Searching crystals of four elements for a wanted band gap

Which of these 10 crystals of four elements has a band gap of 0.762 eV, within 0.090 eV? I calculated the band gap one candidate at a time with HSE03 in VASP 6.6.1. All structures come from an earlier relaxation with PBE. For reference, the mean atomic mass of each candidate, known beforehand:

| candidate | mean atomic mass (u) |
|---|---|
| GaInSbAs3 (P3m1) | 88.5 |
| FeRuBi2O6 (C2/m) | 67.1 |
| CdW6SnSe6 (P-6) | 129.1 |
| AlBiAsP (Pmm2) | 85.5 |
| Co2WMoO8 (P2) | 43.8 |
| BaZnPF (P4/nmm) | 63.2 |
| Ge3SnSe2S2 (Imm2) | 69.8 |
| AlGaInAs3 (P3m1) | 72.7 |
| Sc2AlBiO6 (R3) | 42.2 |
| In4SbAs2P (P-42m) | 95.2 |

The choice leans on earlier results for crystals of four elements, where a higher mean atomic mass has mostly meant a smaller band gap.

GaInSbAs3 goes first and comes out at 0.000 eV.

Too low. Going to a lower mean atomic mass, I picked AlGaInAs3 (72.7 u), which gives 0.619 eV.

A linear estimate from the two most recent results suggests a mean atomic mass of approximately 69.0 u. The nearest remaining candidate is Ge3SnSe2S2, with 69.8 u, which yields 0.734 eV.

So this crystal is the one, and no further candidates need checking.